Out of 15 crystals that contain gallium, one with a band gap of 1.1 eV is sought, within 0.1 eV. Each candidate is calculated in turn with WC in GPAW 26.7.0. The crystal structures were relaxed beforehand with PBE. For each candidate, the mean atomic mass is already available:

| candidate | structure | mean atomic mass (u) |
|---|---|---|
| LaYGa4Rh6 | P6/mmm | 93.68 |
| AlGa2Sb2As | Imm2 | 80.81 |
| Al2GaInO6 | P-3m1 | 33.45 |
| Al6GaBAs8 | P-42m | 52.61 |
| Al2GaInS6 | R3 | 43.09 |
| K2GaAuI6 | P4/mmm | 110.63 |
| LiGa3 | Cu3Au type | 54.03 |
| Ga8P5N3 | I-4m2 | 47.17 |
| AlGaInAs3 | P3m1 | 72.72 |
| Lu2GaInO6 | P-3m1 | 63.05 |
| Al5GaP6 | P31m | 32.54 |
| GaSbO4 | P3_121 | 42.58 |
| GaBiO4 | P3_121 | 57.12 |
| GaBSbAs | Pmm2 | 69.30 |
| Ga2InN3 | Cm | 49.38 |

The search relies on a trend seen in earlier results for crystals that contain gallium. Those with a higher mean atomic mass mostly have a smaller band gap.

The search starts with GaSbO4, which gives 2.2 eV. The result is above the target. A crystal with a higher mean atomic mass is next, AlGaInAs3 at 72.72 u, and it gives 0.0 eV. A linear estimate through the last two points gives a mean atomic mass of about 57.65 u. The nearest candidate still untried is GaBiO4, at 57.12 u, and it gives 1.0 eV. That matches the target of 1.1 eV, so this is the crystal sought. The search stops here.